Using MACE with MACE-MPA-0, we calculate the change in volume per atom of 8 nickel-doped crystals that contain tantalum, one at a time, until one reaches -1.480 % within 0.050 %. For each candidate, the distance to the site's neighbours is already known from earlier calculations:

\begin{tabular}{lrrr}
\hline
candidate & crystal structure & defect & mean distance to neighbours (Å) \\
\hline
TaAlCo2 & Heusler & Ni-doped, cell of 32 atoms & 2.56 \\
Ta & bcc & Ni-doped, cell of 32 atoms & 2.82 \\
TaNb3Al12 & P2/m & Ni-doped, cell of 32 atoms & 2.77 \\
Li2TaNbO6 & R3 & Ni-doped, cell of 40 atoms & 2.12 \\
TaSi2 & P6\_422 & Ni-doped, cell of 27 atoms & 2.82 \\
TaCo2Ru & P4/mmm & Ni-doped, cell of 32 atoms & 2.62 \\
TiTaSi4 & C2/m & Ni-doped, cell of 36 atoms & 2.58 \\
K3Ta3B2O12 & P-62m & Ni-doped, cell of 40 atoms & 1.82 \\
\hline
\end{tabular}

For nickel-doped crystals that contain tantalum, earlier results suggest that the change in volume per atom is mostly smaller where the distance to the site's neighbours is larger, and the search follows this trend. The first candidate is Ni-doped Li2TaNbO6, with a change in volume per atom of 0.624 %. The value is above the target. The next candidate should have a larger distance to the site's neighbours. Ni-doped TaCo2Ru has 2.62 Å, and it gives -0.709 %. To bring the value down, the search moves to a larger distance to the site's neighbours and takes Ni-doped Ta (2.82 Å), which gives -1.511 %. That matches the target of -1.480 %, so this is the crystal sought.